The question is which of 11 crystals that contain palladium reaches a volume per atom of 10.77 Å³, with a tolerance of 0.40 Å³. LDA calculations in the unnamed plane-wave code test one candidate at a time.

The table gives the mean atomic mass, already known, for every candidate.

```
candidate,mean atomic mass (u)
CdPd (P4/mmm),109.4
ZnPd3 (Cu3Au type),96.2
TiPd (CsCl type),77.1
HfPd (CsCl type),142.5
PdSn4 (Ccce),116.3
CuPd (CsCl type),85.0
ScPd (CsCl type),75.7
Cu3Pd (Cu3Au type),74.3
PdBi2 (I4/mmm),174.8
Cd3Pd (I4/mmm),110.9
BePd (CsCl type),57.7
```

Earlier results for crystals that contain palladium show that those with a higher mean atomic mass mostly have a larger volume per atom, and this guides the choice. The first candidate is PdSn4, and its volume per atom comes out as 22.91 Å³. Since the value is too high, BePd follows, with its lower mean atomic mass of 57.7 u. The result is 10.65 Å³. This crystal meets the target within the tolerance, which ends the search.